We seek the thickness of a hydrogen-capped film with (11-20) faces at which Si (P6_3/mmc) has a band gap of 1.074 eV, within 0.100 eV. The calculations use r2SCAN in the unnamed plane-wave code. Only the following settings can be computed: 3.8, 7.7, 11.5 and 15.3 Å.

We start at 3.8 Å. The result is 3.404 eV. An extreme setting was tried first. The value there is too high. Only one direction is left open. Setting 11.5 Å is run next. It yields 1.391 eV. Right direction, too small a step. The next run goes further, to 15.3 Å. It returns 1.113 eV. This is close enough. The search is complete after three runs.